Which of 16 indium vacancies in crystals that contain arsenic has a defect formation energy of 1.2 eV, within 0.1 eV? The defect formation energy is calculated with PET-OMat-S in UPET 0.3.1, one candidate at a time. The table below gives the maximum shift of a host atom of every candidate, taken from earlier calculations.

```
candidate    crystal structure                                                defect  max. shift of a host atom (Å)
AlGaIn2As4               P-42m                          In vacancy, cell of 31 atoms                           0.35
AlInSbAs                  P3m1           In vacancy (next to 4 Sb), cell of 35 atoms                           0.64
Ga2In3As2P3                R3m            In vacancy (next to 4 P), cell of 29 atoms                           0.22
AlGa2InAs4               P-4m2                          In vacancy, cell of 63 atoms                           0.41
GaIn2As2P                   Cm   In vacancy (next to 3 As and 1 P), cell of 35 atoms                           0.38
GaIn4As5                   R3m            In vacancy (site 2 of 4), cell of 29 atoms                           0.36
AlIn3AsP3                   Pm            In vacancy (site 1 of 3), cell of 31 atoms                           0.30
InPd5As                 P4/mmm                          In vacancy, cell of 27 atoms                           0.04
Ga5In2As7                   Cm            In vacancy (site 2 of 2), cell of 27 atoms                           0.38
In4SbAs3                    Cm            In vacancy (site 5 of 6), cell of 31 atoms                           0.57
AlIn3As3P                 P3m1            In vacancy (site 1 of 3), cell of 31 atoms                           0.25
AlInAs2                  P-4m2                          In vacancy, cell of 31 atoms                           0.34
GaIn2As3                  P3m1            In vacancy (site 2 of 2), cell of 23 atoms                           0.36
In3AsP2                   Imm2   In vacancy (next to 2 As and 2 P), cell of 29 atoms                           0.48
ScGaInAs3                 P3m1                          In vacancy, cell of 23 atoms                           0.27
In2SbAs                    R3m  In vacancy (next to 3 As and 1 Sb), cell of 31 atoms                           0.48
```

For indium vacancies in crystals that contain arsenic, earlier results suggest that a larger maximum shift of a host atom usually comes with a lower defect formation energy, so the choice follows that trend.

For the In vacancy in GaIn4As5, chosen first, the result is 3.0 eV. The value is too high. Moving to a larger maximum shift of a host atom, we calculate the In vacancy in In4SbAs3, whose maximum shift of a host atom is 0.57 Å, and obtain 2.5 eV. Since the value exceeds the target, we turn to a crystal with a larger maximum shift of a host atom, the In vacancy in AlInSbAs (0.64 Å). Its result is 1.2 eV. Since this value is within the tolerance of the target, the crystal is the one sought, found after three runs.